Question: at which strain along [110] under uniaxial stress does the volume per atom of KI (rock salt) reach 44.280 Å³, within 0.020 Å³? Answered with PET-MAD-S 1.6 calculations in UPET. Calculations can be done at -1.5, -1, -0.5 and 0 % only.

Run 1 at 0 % yields 44.314 Å³.

The last result is too high, and stretching a crystal usually gives it more volume. The next run therefore uses -0.5 % and gives 44.234 Å³. No available setting is within the tolerance. Between the neighbouring settings -0.5 % and 0 % the result passes 44.280 Å³, but neither value is near enough. 0 % is closer and gives 44.314 Å³. Drawing a straight line between the two results gives about -0.21 % as the crossing point.